### Finding the share of Cd replaced by Hg at which ZnCd3Se2S2 (Pmm2) reaches a target density

Calculations with r2SCAN in VASP 6.6.1 are used to determine the share of Cd replaced by Hg at which the density of ZnCd3Se2S2 (Pmm2) equals 6.41 g/cm³, within a tolerance of 0.10 g/cm³. Calculations can be carried out only at the following settings: 0, 33.3, 66.7, 83.3 and 100 %.

The run at 100 % serves as a starting point and gives 7.10 g/cm³.

An initial value above the target, obtained at the limit of the range, left settings on only one side to try. Next was 66.7 %: 6.44 g/cm³.

Since this is within the tolerance, the search is complete.